**Finding the biaxial strain in the (0001) plane at which TiMoN2 (P-6m2) reaches a target mean nearest-neighbour distance**

The question is at which biaxial strain in the (0001) plane the mean nearest-neighbour distance of TiMoN2 (P-6m2) reaches 2.162 Å, within 0.001 Å. This can be answered with calculations using PBE in Quantum ESPRESSO 7.5. Only the following settings can be run: -0.8, 0, +0.8 and +1.6 %.

Starting at 0 %, the calculation gives 2.154 Å.

The value so far is too low. Since stretching a crystal usually moves its atoms apart, the next setting to try is +0.8 %, which gives 2.162 Å. That is within tolerance of the target, so the search stops here.